Calculations with r2SCAN in VASP are used to locate the strain along [001] under uniaxial stress at which the band gap of Al3BP2N2 (P-4m2) equals 0.61 eV to within 0.01 eV. Runs are available only at 0, +0.8, +1.6 and +2.4 %.

At 0 %, the starting point, the result is 0.70 eV. A run at one limit of the range gave a value that is too high. The search can only move inward from there. Next comes +1.6 %, with a result of 0.52 eV. A linear estimate from the last two runs puts the target near +0.80 %. The closest setting available is +0.8 %, and it yields 0.61 eV. This meets the target of 0.61 eV within the allowed deviation. No further runs are needed.